How the biaxial strain in the (001) plane sets the strain normal to the plane of MgS (rock salt)

Calculations with MS2, run in GPAW, are used to find the biaxial strain in the (001) plane that brings the strain normal to the plane of MgS (rock salt) to 1.5 %, allowing 0.2 % either way. The calculations can only be run at a fixed set of settings, however: -3, -1.5, +1.5 and +3 %.

We begin at −3 %, which yields 1.8 %. At this point the value is too high. It is well established that a crystal that is stretched in a plane usually gets thinner across it, so +1.5 % is the sensible next step. It gives −0.8 %. The target lies between the results at −3 % and +1.5 %, so the next run is at −1.5 %, between the two. It gives 0.9 %. No available setting hits the target. The neighbouring settings −3 % and −1.5 % bracket 1.5 %, yet both miss it by more than the tolerance allows. The nearest result comes from −3 %, with 1.8 %. Interpolating linearly between them puts the target at roughly −2.5 %.